Matching a desired degree of spin polarisation near the Fermi level within crystals of space group P3m1 that contain platinum

A degree of spin polarisation near the Fermi level of 68.35 %, within 0.70 %, was sought among 11 crystals of space group P3m1 that contain platinum by calculating one candidate at a time with PBE in SIESTA 5.4.2. Prior to these calculations, the structures were relaxed with PBEsol. The mean atomic mass of each candidate is already known and is listed below.

\begin{tabular}{lr}
\hline
candidate & mean atomic mass (u) \\
\hline
FeCoPt & 103 \\
Fe3CoPt2 & 103 \\
Co2Ni2PdPt & 89 \\
Co5CuPt2 & 94 \\
Co5Ni2Pt3 & 100 \\
Co5Ni4Pt & 72 \\
Fe3Ni2Pt & 80 \\
FeNi4Pt & 81 \\
Fe2Co5Pt3 & 99 \\
Co2NiPt & 93 \\
Al3CoPt4 & 115 \\
\hline
\end{tabular}

Earlier results for crystals of space group P3m1 that contain platinum show that those with a higher mean atomic mass mostly have a lower degree of spin polarisation near the Fermi level. This relation was used to guide the choice of candidates. First, Fe3Ni2Pt was calculated, yielding a degree of spin polarisation near the Fermi level of 62.72 %. Too low a result led to the choice of a crystal with a lower mean atomic mass, namely Co5Ni4Pt (72 u), which yielded 68.44 %. The search was accordingly concluded, this crystal being the one that was looked for.